Which of 10 crystals that contain tellurium has a volume per atom of 38.016 Å³, to within 0.800 Å³? To answer this, candidates are calculated one after another with PBE in VASP. As a basis for the selection, the table lists the previously known mean atomic mass of each candidate.

```
candidate     structure  mean atomic mass (u)
RbTe4             P-6c2                   119
BTe           CsCl type                    69
Co2Te      antifluorite                    82
MgCd3Te4          I-42m                   109
Si2BiTe5           R-3m                   113
GeSn2Te4           R-3m                   117
ZnTe3O             P4mm                    93
SiSbTe2          P6/mmm                   101
ZrIn2Te2          P-3m1                   115
ZnBe2Te2O        P6/mmm                    59
```

Since earlier results for crystals that contain tellurium show a larger volume per atom mostly where the mean atomic mass is higher, the candidates are chosen with this in view. The search begins with GeSn2Te4, which gives 31.009 Å³. Since the result is too low, the search moves to a higher mean atomic mass. The candidate RbTe4, whose mean atomic mass is 119 u, gives 37.865 Å³. This result matches the target within the tolerance, so the crystal is the one being looked for. The search required two runs.